The minimum direct gap of 12 crystals of space group P3m1 is calculated one by one with PBEsol+D3 (GPAW) until one reaches 0.613 eV within 0.070 eV. Structures relaxed beforehand with PBE. Mean atomic mass of each candidate, already known:

| candidate | mean atomic mass (u) |
|---|---|
| GaAlSb2 | 85.1 |
| MgZnCdTe3 | 97.5 |
| Zn2CdTe3 | 104.3 |
| AlGa5P6 | 46.8 |
| Mg2ZnAsP | 44.0 |
| Zn2CdHgS4 | 71.5 |
| AlGa5N6 | 38.3 |
| AlGa5As6 | 68.8 |
| MgSiN2 | 20.1 |
| Mg2BeAsP | 32.7 |
| GaAlAs2 | 61.6 |
| MgZnO2 | 30.4 |

Among crystals of space group P3m1, those with a higher mean atomic mass have mostly had a smaller minimum direct gap in earlier results, so the search uses mean atomic mass as a guide.

1. Run 1, Mg2BeAsP: minimum direct gap 2.082 eV.
2. Above target, so higher mean atomic mass next: MgZnCdTe3, mean atomic mass 97.5 u, gives 0.824 eV.
3. Too high, so the search moves to a higher mean atomic mass. Zn2CdTe3, with 104.3 u, gives 0.626 eV.

That meets the target of 0.613 eV, so this crystal is the one looked for. Stopped after three runs.